Calculations with PET-OMat-S+D3(BJ) in UPET were used to establish the biaxial strain in the (110) plane at which Tl2Te5 (I4/m) attained a mean nearest-neighbour distance of 2.9423 Å, with a tolerance of 0.0005 Å. The grid of settings comprised -1.6, -0.8, 0, +0.8 and +1.6 % only.

The initial setting was 0 %, giving 2.9464 Å. The value obtained so far was too high. Since stretching a crystal usually moves its atoms apart, the next run used -0.8 %, which gave 2.9434 Å. Proceeding further in the same direction, to -1.6 %, gave 2.9407 Å. No setting met the tolerance. The target of 2.9423 Å lay between the results for -1.6 % and -0.8 %, which are neighbouring settings, but neither result was close enough. The closer one was -0.8 %, with 2.9434 Å. Linear interpolation between the two results placed the target at about -1.13 %.